We search 10 crystals that contain barium for a band gap of 3.454 eV, within 0.200 eV, using RPBE calculations in GPAW 26.7.0, one candidate after another. Structures were not relaxed with the method used here but earlier, with PBEsol. The mean atomic mass of each candidate is already known and is listed below:

| candidate | mean atomic mass (u) |
|---|---|
| Ba2ZrHfO6 (Fm-3m) | 64.0 |
| BaCSNCl (P2_1/m) | 46.2 |
| BaSrTiSnO6 (F-43m) | 48.8 |
| BaPtSn (P-6m2) | 150.4 |
| BaCaTi2O6 (P4mm) | 36.9 |
| BaSrHfSnO6 (F-43m) | 61.8 |
| BaPtSi3 (I4mm) | 83.3 |
| Ba3LaBi2 (Immm) | 161.5 |
| Ba2TiSnSe6 (P4/mmm) | 91.5 |
| BaSrZr2O6 (Pmm2) | 50.3 |

To pick the next candidate, we use a trend seen in earlier results for crystals that contain barium: a higher mean atomic mass mostly comes with a smaller band gap. The first candidate is BaCSNCl, with a band gap of 4.152 eV. That is too high, so the next candidate should have a higher mean atomic mass: BaSrHfSnO6, with 61.8 u. It gives 4.234 eV. Contrary to the rule of thumb, the result for BaSrHfSnO6 lies further from the target, which shows that mean atomic mass is not all that matters. We carry on. Since the result is too high, we pick a crystal with a higher mean atomic mass, namely BaPtSi3 (83.3 u), and get 0.000 eV. Taking a straight line through the last two points, the target falls at a mean atomic mass of about 65.8 u. Nearest among the rest is Ba2ZrHfO6 at 64.0 u, giving 3.443 eV. The search among the candidates therefore ends with this crystal, whose result lies within the tolerance.